Control of volume per atom in SiC (wurtzite) by strain along [0001] under uniaxial stress

This study identifies, by calculation, the strain along [0001] under uniaxial stress required for the volume per atom of SiC (wurtzite) to equal 10.56 Å³ within 0.01 Å³. All runs use non-SCC DFTB as implemented in DFTB+. No settings other than -1.5, -1, -0.5 and 0 % were included in the calculations.

The search begins at -1.5 %, where the value is 10.42 Å³. The present value is too low. Because stretching a crystal usually gives it more volume, the appropriate next setting is -1 %, and this yields 10.47 Å³. A straight line through the last two runs reaches the target at approximately -0.10 %. The nearest available setting, 0 %, gives 10.56 Å³. The result agrees with 10.56 Å³ to within the tolerance, so the search ends here, after three runs in total.